Longitudinal speed of sound of Ga4GeSb2Te (I-42m) as a function of share of Ga replaced by Al

Calculations with PBEsol, performed in the unnamed code, are used to determine the share of Ga replaced by Al at which Ga4GeSb2Te (I-42m) attains a longitudinal speed of sound of 4.66 km/s, within 0.04 km/s. Results may be obtained at 0, 25, 50, 75 and 100 %, but not at intermediate or other settings.

The search begins at 0 %, where the result is 4.09 km/s. The value from the first run was too low, and that run already used an extreme setting. So the search can only go one way. 25 % comes next and gives 4.23 km/s. The previous step fell short of the target in the correct direction. A run further on, at 50 %, yields 4.37 km/s. The last step went the right way but not far enough, so the next run is made further on, at 100 %. It gives 4.73 km/s. Since the target falls between the values at 50 % and 100 %, a run is made at 75 %, which lies between these settings. It yields 4.54 km/s. No available setting met the tolerance. The target of 4.66 km/s lies between the results for the neighbouring settings 75 % and 100 %, but neither falls within the tolerance. The closer of the two is 100 %, with 4.73 km/s. Linear interpolation between the two results places the target at about 91 %.